Crystals of space group Amm2 that contain oxygen: a search by volume per atom

The task is to find, among 13 crystals of space group Amm2 that contain oxygen, a crystal whose volume per atom is 13.74 Å³ within 0.40 Å³. I run PBEsol in the unnamed plane-wave code for one candidate after another. For each candidate I already have the mean atomic mass, shown in the table below.

<table>
<tr><th>candidate</th><th>mean atomic mass (u)</th></tr>
<tr><td>TiMnFeO5</td><td>29.83</td></tr>
<tr><td>Zr2TiGe3O9</td><td>39.48</td></tr>
<tr><td>Ba2NbBiO6</td><td>67.25</td></tr>
<tr><td>Sr2NbBiO6</td><td>57.31</td></tr>
<tr><td>GdY3Cu2O8</td><td>48.50</td></tr>
<tr><td>NaZr2FeO6</td><td>35.73</td></tr>
<tr><td>MgCuO2</td><td>29.96</td></tr>
<tr><td>Ca2ZrGeO6</td><td>34.00</td></tr>
<tr><td>In4SiSnO10</td><td>47.88</td></tr>
<tr><td>WSnO5</td><td>54.65</td></tr>
<tr><td>Ca2NbBiO6</td><td>47.80</td></tr>
<tr><td>Sr2Ni2S5O</td><td>46.89</td></tr>
<tr><td>SrCa5GeSnO2</td><td>51.13</td></tr>
</table>

Among crystals of space group Amm2 that contain oxygen, earlier results show that a higher mean atomic mass mostly comes with a larger volume per atom. So I use the mean atomic mass to decide which candidate to try.

I start with Ba2NbBiO6. The calculation gives 16.66 Å³. I need a lower value, so I go to a crystal with a lower mean atomic mass. For WSnO5, with 54.65 u, I get 13.98 Å³. So this crystal is the one I wanted, and I stop here.